Our target is a maximum gap near the Fermi level of 1.010 eV for InAlN2 (Cm), with a tolerance of 0.030 eV. The quantity to vary is the share of N replaced by O. Calculations are done with PBE+D3(BJ) in CP2K 2026.2. The geometries used here come from an earlier relaxation with PBEsol. The calculations are limited to the settings 0, 6.25, 12.5 and 25 %.

A first calculation at 0 % yields 1.305 eV. The first setting lies at the end of the range. Its value is too high. So the search continues on the one side that is left, with 12.5 %. This gives 0.911 eV. The results at 0 % and 12.5 % bracket the target. The next run is at 6.25 %, between the two. This gives 0.990 eV. This lies within the tolerance, so we are done. A finer estimate by interpolation puts exactly 1.010 eV at about 5.85 %.

The next table summarizes the runs described so far. They are listed in the order in which they were carried out.

| share replaced (%) | max. gap near the Fermi level (eV) |
|---|---|
| 0 | 1.305 |
| 12.5 | 0.911 |
| 6.25 | 0.990 |